Question: at which biaxial strain in the (001) plane does the maximum zone-centre phonon frequency without LO shift of CaMoO4 (I4_1/a) reach 873.8 cm⁻¹, within 0.8 cm⁻¹? Answered with PBEsol calculations in VASP 6.6.1. Runs are limited to -2, -1, 0, +1 and +2 %.

Initial setting +2 % gives 867.5 cm⁻¹. The first run used a setting at one end of the available range, and its value came out too low. Only settings on one side remain, so the next run uses +1 %. It gives 870.0 cm⁻¹. The last step moved toward the target but fell short, so 0 % is next. It gives 873.7 cm⁻¹. That lies close enough to the target of 873.8 cm⁻¹, and the search stops here after three runs.